Our goal is a crystal with a minimum direct gap of 3.7 eV, allowing 0.2 eV either way. There are 8 crystals of space group R-3c that contain oxygen to choose from, and each calculation, done with HSE06 in the unnamed plane-wave code, covers one of them. A relaxation with PBEsol provided the crystal structures for these calculations.

To guide the choice, we use the mean atomic mass, which is known for all candidates:

| candidate | mean atomic mass (u) |
|---|---|
| LiTaO3 | 47.2 |
| In2O3 | 55.5 |
| Y2O3 | 45.2 |
| MgCO3 | 16.9 |
| Co2O3 | 33.2 |
| LiNbO3 | 29.6 |
| Cr2O3 | 30.4 |
| Al2O3 | 20.4 |

To choose the next candidate, we use a trend from earlier results for crystals of space group R-3c that contain oxygen: where the mean atomic mass is higher, the minimum direct gap is mostly smaller.

Starting with LiNbO3, we get 4.1 eV.

Since the result exceeds the target, the next candidate has a higher mean atomic mass. This is Co2O3 (33.2 u), which gives 3.8 eV.

That matches the target of 3.7 eV, so the search ends with this crystal.